Screening of crystals of four elements for a target band gap

Which of 9 crystals of four elements has a band gap of 1.761 eV, within 0.100 eV, is determined by calculating the band gap for one candidate at a time with rSCAN in VASP. The calculations were performed on structures relaxed in advance with r2SCAN. Known values of mean atomic mass for all candidates are given in the following table.

\begin{tabular}{lrr}
\hline
candidate & structure & mean atomic mass (u) \\
\hline
Sc2SiGeO7 & Cm & 27.51 \\
Sr2NbAlO6 & P4/mmm & 39.11 \\
TiTaNbN3 & C2/c & 60.62 \\
LaZrNO2 & Pmma & 55.23 \\
ZnCdPb10Te12 & C2/m & 157.54 \\
MgCd2Hg3S6 & P3m1 & 86.94 \\
LaNb2AlO8 & Cm & 39.97 \\
Mg2GaIn3O8 & R-3m & 42.20 \\
Sr2PdWO6 & Fm-3m & 56.15 \\
\hline
\end{tabular}

Among crystals of four elements, a higher mean atomic mass has mostly gone with a smaller band gap in earlier results. The choice of candidate is guided by this. The search starts with Mg2GaIn3O8, which gives 2.629 eV. With the result too high, TiTaNbN3 is calculated next, as its mean atomic mass of 60.62 u is higher. The value obtained is 0.000 eV. A straight-line estimate through the last two results gives a mean atomic mass of about 48.28 u. The nearest remaining candidate, LaZrNO2 at 55.23 u, yields 1.738 eV. The crystal sought is thereby found, and no further candidates are examined.